Out of 9 point defects in crystals that contain germanium, we look for one with a maximum gap near the Fermi level of 0.481 eV, within 0.050 eV, and compute the maximum gap near the Fermi level one candidate at a time with PBEsol in GPAW. Earlier calculations already give the distance to the site's neighbours of each candidate, so we list them here.

```
candidate  crystal structure                                                              defect  mean distance to neighbours (Å)
GeC                   P6_3mc  Bi-doped, −2% biaxial strain in the (0001) plane, cell of 32 atoms                            2.181
K2GeAs2                 Ibam                                                              25% Se                            2.628
CrGeTe3                    –                                                       25% Al, sheet                            2.803
Si5GeN8                  I-4                                           S-doped, cell of 28 atoms                            2.203
Si6GeC5                   R3                                          As-doped, cell of 48 atoms                            2.262
ZnGeO3                   R-3                                          In-doped, cell of 40 atoms                            2.132
Ge2TeSe                    –                                                     11.1% Br, sheet                            2.975
GeSb2Te4                   –                                                     12.5% Si, sheet                            2.864
GeTe2O6               P2_1/c                                                             8.33% F                            2.226
```

Among point defects in crystals that contain germanium, a larger distance to the site's neighbours mostly goes with a smaller maximum gap near the Fermi level, judging by earlier results. That guides our choice here.

The first candidate is K2GeAs2 with 25% Se, which gives 0.749 eV. That is too high, so we pick a crystal with a larger distance to the site's neighbours: CrGeTe3 with 25% Al, at 2.803 Å, which gives 0.468 eV. That matches what we want, so this crystal is our answer.